The aim was to identify, among 12 crystals of space group P6_3/mmc, a crystal whose mean nearest-neighbour distance is 2.802 Å to within 0.020 Å, with each candidate calculated in turn by PBE+D3(BJ) in VASP. The following table lists the mean atomic mass, already known, for each of the candidates.

```
candidate  mean atomic mass (u)
MoS2                       53.4
BiI                       167.9
TaSe2                     113.0
SnS2                       60.9
BiSe2                     122.3
W3MoSe8                   106.6
NbTe2                     116.0
ZrS2                       51.8
ZrSe2                      83.1
Al                         27.0
NbO2                       41.6
HfSe2                     112.1
```

Among crystals of space group P6_3/mmc, a higher mean atomic mass has mostly gone with a larger mean nearest-neighbour distance in earlier results, and the choice of candidates is guided by this. Calculated first, W3MoSe8 has a mean nearest-neighbour distance of 2.533 Å. With the result below the target, we turned to BiI, whose mean atomic mass of 167.9 u is higher, and found 3.172 Å. On a linear estimate from the two most recent results, the target corresponds to a mean atomic mass near 132.4 u. The closest remaining candidate is BiSe2, at 122.3 u. Its result is 2.935 Å. Being too high, this led us to a candidate with a lower mean atomic mass, namely HfSe2 (112.1 u), for which the calculation gives 2.685 Å. On a linear estimate, the target should be met at a mean atomic mass near 116.9 u. NbTe2, with a mean atomic mass of 116.0 u, is the nearest of the remaining crystals and gives 2.784 Å. Since this lies within the tolerance, this crystal is the one that was looked for, and five runs were needed in all.